Biaxial strain in the (10-10) plane and the strain normal to the plane of CdZnS2 (P3m1)

Question: at which biaxial strain in the (10-10) plane does the strain normal to the plane of CdZnS2 (P3m1) reach 1.01 %, within 0.20 %? Calculations with Stillinger-Weber in LAMMPS answer it. The set of possible settings is fixed. It consists of -2.4, -1.2, +1.2 and +2.4 %.

At +2.4 %, the first run gives -1.67 %. Because a crystal that is stretched in a plane usually gets thinner across it and the current value is too low, the next setting to try is -1.2 %. This yields 0.90 %. That meets the tolerance, and the search stops after two runs.